At which biaxial strain in the (001) plane does the density of BaSrTi2O6 (Fm-3m) come to 5.551 g/cm³ within 0.020 g/cm³? This was determined from a series of LDA calculations performed with VASP. Runs are available at -1.5, 0, +1.5 and +3 % and at no other settings.

The first run, at -1.5 %, gives 5.910 g/cm³.

Because stretching a crystal usually lowers its density, a result that is too high points towards +1.5 %. The calculation at that setting gives 5.673 g/cm³.

A linear estimate based on the last two points places the target near +3.0 %. We therefore ran at +3 %, the closest setting available, and obtained 5.555 g/cm³.

This meets the target within the tolerance, and the search is therefore complete.

The table below lists all the calculations described above in the order in which they were carried out.

| strain (%) | density (g/cm³) |
|---|---|
| -1.5 | 5.910 |
| 1.5 | 5.673 |
| 3 | 5.555 |